**Tuning the lattice parameter c of CrWP2Cl2 (P-6m2) through the pressure**

I ask at which pressure the lattice parameter c of CrWP2Cl2 (P-6m2) reaches 12.80 Å, within 0.01 Å, and answer this with rev-vdW-DF2 calculations in VASP. The settings available to me were 0, 0.5, 1 and 1.5 GPa, and I have no results in between.

A first calculation at 0 GPa results in 12.88 Å. At this point my result was too high. It is known that pressure usually shortens the lattice parameters, so the next setting I chose was 1 GPa, and it yielded 12.72 Å.

Drawing a straight line through the two most recent results, I place the target at about 0.50 GPa. The calculation at 0.5 GPa, the closest setting available, yields 12.79 Å. This matches the target of 12.80 Å within the tolerance, so I stopped the search after three runs.